Calculations with rVV10 in the unnamed plane-wave code are used to find, among 9 crystals of space group P3m1 that contain nitrogen, a crystal with a lattice parameter a of 2.97 Å, within 0.01 Å. The candidates are treated one at a time.

Values of the mean atomic mass, available beforehand for every candidate, are collected in the table below.

\begin{tabular}{lr}
\hline
candidate & mean atomic mass (u) \\
\hline
Ga3Sb2As3N4 & 61.12 \\
Al5InAsN5 & 32.89 \\
Al4B2Sb3N3 & 44.74 \\
Al3GaSbN3 & 39.31 \\
Al4In2Sb3N3 & 62.07 \\
Al5GaAsN5 & 29.13 \\
AlBAsN & 31.68 \\
Al3B5P2N6 & 17.56 \\
GaB5PN5 & 18.73 \\
\hline
\end{tabular}

Earlier results for crystals of space group P3m1 that contain nitrogen show that those with a higher mean atomic mass mostly also have a larger lattice parameter a. This tendency guides the choice of candidates here.

1. The first candidate is Ga3Sb2As3N4, with a lattice parameter a of 3.22 Å.
2. This value is too high, so a crystal with a lower mean atomic mass is considered next: Al4B2Sb3N3, whose mean atomic mass is 44.74 u. It gives 3.06 Å.
3. Linear estimation from the two latest results indicates a mean atomic mass of about 35.53 u. Of those remaining, Al5InAsN5 (32.89 u) is the nearest, and it gives 3.28 Å.
4. The value obtained for Al5InAsN5 moved in the wrong direction, indicating that the mean atomic mass is not all that governs the result. To lower the result, a candidate with a lower mean atomic mass is selected, namely Al3B5P2N6 (17.56 u). It yields 2.97 Å.

This crystal is therefore the one that was sought, and the search ends after four runs.